Searching crystals that contain arsenic for a given band gap

The task is to pick, from 10 crystals that contain arsenic, a crystal whose band gap is 1.480 eV, within 0.040 eV. The band gap is computed with HSE06@PBE in GPAW 26.7.0, one candidate after another. For the structures themselves, a relaxation with PBE was done first, and these calculations start from it. Each candidate's mean atomic mass is known beforehand and shown below.

```json
[
  {"candidate": "GaInAsP (C2)", "mean atomic mass (u)": 73},
  {"candidate": "Al3In3AsP5 (Pmm2)", "mean atomic mass (u)": 55},
  {"candidate": "CsRbPdBiAs (Amm2)", "mean atomic mass (u)": 122},
  {"candidate": "K2GeAs2 (Ibam)", "mean atomic mass (u)": 60},
  {"candidate": "Al2InAs3 (Cmc2_1)", "mean atomic mass (u)": 66},
  {"candidate": "GaInAsP (Pmn2_1)", "mean atomic mass (u)": 73},
  {"candidate": "Na2AuAs (Cmcm)", "mean atomic mass (u)": 79},
  {"candidate": "AlIn2AsP2 (Cm)", "mean atomic mass (u)": 66},
  {"candidate": "Al2InAs3 (P3m1)", "mean atomic mass (u)": 66},
  {"candidate": "AuSn2AsO6 (Pmm2)", "mean atomic mass (u)": 61}
]
```

For crystals that contain arsenic, earlier results show that those with a higher mean atomic mass mostly have a smaller band gap. That helps decide which candidate to try next.

1. The first candidate, Al2InAs3 (P3m1), gives 1.327 eV.
2. That falls short, so the next candidate is K2GeAs2, with a lower mean atomic mass of 60 u. Its result is 1.495 eV.

So this is the one, and the search ends after two runs.